I want to find the biaxial strain in the (001) plane at which the in-plane stress of NiRu3 (Pmm2) reaches -1.987 GPa, within 0.400 GPa, using CHGNet 0.3.0 calculations in the chgnet package. I can only run the calculations at -1.5, -0.75, +0.75 and +1.5 %.

At +0.75 % the result is 1.961 GPa.

Result is too high. From physics, more stretching needs more tensile stress. Next I ran -0.75 %, and it gave -1.727 GPa.

Close enough to -1.987 GPa. Search done.